The aim here is a volume per atom of 15.84 Å³ for HfPtSi (Pnma), to within 0.02 Å³, by adjusting the strain along [001] under uniaxial stress. Each trial is a calculation with PBEsol in GPAW. It helps to keep in mind that the calculations cover just -3, -1.5, 0, +1.5 and +3 %, and nothing beyond these settings.

We begin at -3 %, which gives 15.66 Å³. With the current result too low, physics offers a clear hint: stretching a crystal usually gives it more volume. Following that hint, the search moves to -1.5 %, which gives 15.75 Å³. Following a straight line through the latest two runs leads to roughly 0.0 %. At 0 %, the closest setting, the value is 15.85 Å³. The value now falls within the accepted range around the target, so the search is complete after three runs.